Tuning the density of states near the Fermi level of Ti2N (rutile) by thickness of a film with (100) faces

Sought: the thickness of a film with (100) faces that gives Ti2N (rutile) a density of states near the Fermi level of 0.86 states/eV per atom ± 0.04 states/eV per atom. Method: PBE. Program: Quantum ESPRESSO. Calculations are available only at 5, 9.9, 14.9 and 19.8 Å.

Run 1: 9.9 Å, result 1.06 states/eV per atom. Too high, and with a single point the direction is undetermined. A second run at 14.9 Å yields 0.83 states/eV per atom. This meets the target within the tolerance. No further runs were made.